Which pressure puts the mean nearest-neighbour distance of ScBP2 (Amm2) at 2.0356 Å, within 0.0010 Å? Calculations with PBEsol in SIESTA settle it. Runs are only available at 0, 4, 8 and 12 GPa.

The first run, at 4 GPa, gives 2.0422 Å. So far the result is too high. Because pressure usually brings the atoms closer together, the setting moves to 8 GPa, which gives 2.0349 Å. This is within the tolerance, and the search is done.